Solution: the share of C replaced by Co needed for a given lattice parameter a of C (P6_3/mmc)

At which share of C replaced by Co does the lattice parameter a of C (P6_3/mmc) reach 2.47 Å, within 0.01 Å? Calculations with rev-vdW-DF2 in VASP 6.6.1 answer this. Only the settings 0, 2.08, 3.57 and 6.25 % are available for the runs, so the answer has to be one of these.

A first run is made at 2.08 %, and it gives 2.49 Å. The value is above the target. With only one run, the direction is not yet known, so we try 6.25 % as well and obtain 2.54 Å. A linear estimate based on the last two runs gives about 0.4 %. Running at the nearest setting, 0 %, yields 2.47 Å. This meets the target of 2.47 Å within the tolerance, and the search ends.